Sought: the share of Br replaced by Cl that brings the band gap of CsPbBr3 (cubic perovskite) to 1.570 eV, within 0.007 eV. Each run uses LDA (VWN) in FLEUR MaX-R8.1. Geometries come from a prior relaxation with r2SCAN. Runs are restricted to 0, 33.3, 66.7 and 100 %, and the search is confined to these settings.

The first run, at 66.7 %, gives 1.592 eV. That is too high, and one run does not show which way to go, so a second run follows at 100 %. It gives 1.888 eV.

The result moved off, so 0 % is tried on the other side, giving 1.527 eV. The results at 0 % and 66.7 % bracket the target. A run at 33.3 % gives 1.556 eV. No setting reaches the target. The neighbouring settings 33.3 % and 66.7 % bracket 1.570 eV, but neither result is within the tolerance. The closer one is 33.3 %, at 1.556 eV, and a straight line between the two results would reach the target at about 46 %.